Which of the crystals that contain antimony has the wanted estimated Vickers hardness

Among 13 crystals that contain antimony, find one with an estimated Vickers hardness of 2.39 GPa to within 0.10 GPa. Each candidate needs its own SevenNet-l3i5 calculation in SevenNet.

The table shows the volume per atom for every candidate, taken from earlier calculations.

| candidate | structure | volume per atom (Å³) |
|---|---|---|
| In4SbP3 | Amm2 | 28.9 |
| AlGa4SbAs2P2 | Cm | 23.5 |
| GaIn3Sb4 | P-43m | 34.9 |
| AlGa4SbP4 | Cm | 22.4 |
| Ga7Sb2As5 | R3m | 25.3 |
| Ga4In2Sb3As2P | Pm | 28.1 |
| GaInSb2 | P-4m2 | 33.1 |
| Ga3InSb4 | P-43m | 31.3 |
| AlGa2In2Sb5 | P1 | 32.4 |
| Al2In2Sb3As | Pmm2 | 31.4 |
| Ga2SbP | P-4m2 | 24.9 |
| AlGa3In2Sb3As3 | P1 | 28.7 |
| GaBSbAs | R3m | 20.8 |

For crystals that contain antimony, earlier results link volume per atom and estimated Vickers hardness. Where the volume per atom is larger, the estimated Vickers hardness is mostly lower. That steers the search.

The first candidate is Ga7Sb2As5. Its estimated Vickers hardness comes out at 3.94 GPa. A larger volume per atom should bring the value down. So we try Al2In2Sb3As, at 31.4 Å³. The result is 2.60 GPa. A straight line through the last two results puts the target at a volume per atom of about 32.4 Å³. Of the candidates left, AlGa2In2Sb5 comes nearest, at 32.4 Å³, and it gave 2.38 GPa. The search ends here. This crystal is the one.